This entry records a search among 12 crystals of three elements for a maximum zone-centre phonon frequency without LO shift of 310.9 cm⁻¹, within 30.0 cm⁻¹. I run PET-OMAD-S in UPET for one candidate at a time.

The mean atomic mass is already known for every candidate and is listed below.

```
candidate	structure	mean atomic mass (u)
BaAgBi	P6_3/mmc	151.39
CaZnO2	P-4m2	34.36
HfSi4C5	P3m1	35.09
In7SbAs6	I-4m2	98.22
ZrIrSi3	I4mm	73.54
WMoN2	Pmm2	76.95
Al5As2P3	I-4m2	37.77
HfSi3C4	P3m1	38.85
Cd2TeS	R3m	96.12
KNbS2	P6_3/mmc	49.03
HfMoAs4	Cm	95.69
AlCuO2	P6_3/mmc	30.63
```

In earlier results for crystals of three elements, the mean atomic mass and the maximum zone-centre phonon frequency without LO shift mostly move in opposite directions, with a higher mean atomic mass usually meaning a lower maximum zone-centre phonon frequency without LO shift. This guides my choice. My first calculation is for AlCuO2. The result is 824.6 cm⁻¹. To bring the value down I go to a higher mean atomic mass: In7SbAs6 at 98.22 u gives 219.9 cm⁻¹. The last two results define a straight line that reaches the target at a mean atomic mass of about 88.05 u. Of the candidates not yet calculated, HfMoAs4 (95.69 u) is closest, and its result is 279.1 cm⁻¹. The value falls short, so the next candidate is WMoN2, with the lower mean atomic mass of 76.95 u. I get 539.8 cm⁻¹. I made four runs in total and stop here. The mean atomic mass of the wanted crystal should lie between 76.95 u and 95.69 u, according to the results and the guiding rule, yet no candidate left to try falls between those values. The closest I came was 279.1 cm⁻¹, for HfMoAs4.